**A target maximum zone-centre phonon frequency without LO shift among crystals of space group Cm**

The search here runs through 13 crystals of space group Cm, looking for a maximum zone-centre phonon frequency without LO shift of 200.38 cm⁻¹ within 9.00 cm⁻¹. Each candidate is calculated in turn with Stillinger-Weber, using LAMMPS 22 Jul 2025.

Earlier calculations already give the mean nearest-neighbour distance of each candidate, as the table shows.

| candidate | mean nearest-neighbour distance (Å) |
|---|---|
| ZnHg2SeS2 | 2.4421 |
| Hg4TeSe3 | 2.6538 |
| Hg5Te4Se | 2.7338 |
| Zn3HgSe2S2 | 2.4198 |
| Zn2Cd3Se3S2 | 2.4535 |
| Zn4TeS3 | 2.3984 |
| Zn2Cd3HgTe6 | 2.7075 |
| CdHg2Se3 | 2.6254 |
| ZnHg3Se2S2 | 2.4755 |
| Zn5SeS4 | 2.3578 |
| Cd4TeS3 | 2.5597 |
| Zn3Cd3SeS5 | 2.4077 |
| Zn10TeSe8S | 2.4444 |

Guided by earlier results for crystals of space group Cm, the search relies on the finding that those with a larger mean nearest-neighbour distance mostly show a lower maximum zone-centre phonon frequency without LO shift.

First up is Hg4TeSe3, with a result of 211.40 cm⁻¹. Since the value is above the target, Zn2Cd3HgTe6 follows, its mean nearest-neighbour distance of 2.7075 Å being larger. It returns 259.27 cm⁻¹. The rule of thumb fails for Zn2Cd3HgTe6, whose result moves away from the target. Something besides mean nearest-neighbour distance matters, so more candidates follow. Since the value is above the target, Hg5Te4Se follows, its mean nearest-neighbour distance of 2.7338 Å being larger. It returns 201.70 cm⁻¹. This crystal fits, and the search ends here.